The task in this entry is to find, among 11 crystals of three elements, one whose effective electron mass is 1.8 mₑ within 0.1 mₑ. Each candidate is calculated separately with LDA in Quantum ESPRESSO. The structures used here had been relaxed beforehand with PBEsol, not with the method of the calculations themselves. For each candidate, the table gives its band gap from earlier calculations.

| candidate | structure | band gap (eV) |
|---|---|---|
| ScAlO3 | R32 | 4.31 |
| Ge2N2O | Cmc2_1 | 2.76 |
| Mg4H7F | Amm2 | 3.62 |
| ZrSi2N4 | R3m | 2.17 |
| MnCdTe2 | Cm | 0.77 |
| YTaO4 | P2_1 | 3.04 |
| ZnCd3S4 | P-43m | 1.04 |
| Zn2SeS | P-4m2 | 1.42 |
| AlIn2N3 | R3 | 0.63 |
| LaAs3O8 | Cm | 1.89 |
| RbLaSe2 | R-3m | 2.10 |

The choice is guided by a trend seen earlier for crystals of three elements. Where the band gap is larger, the effective electron mass is mostly larger as well. For ZrSi2N4, the first candidate, the result is 0.8 mₑ. To bring the value up I take ScAlO3, whose band gap of 4.31 eV is larger. It yields 1.8 mₑ. This crystal meets the target of 1.8 mₑ, so the search ends here.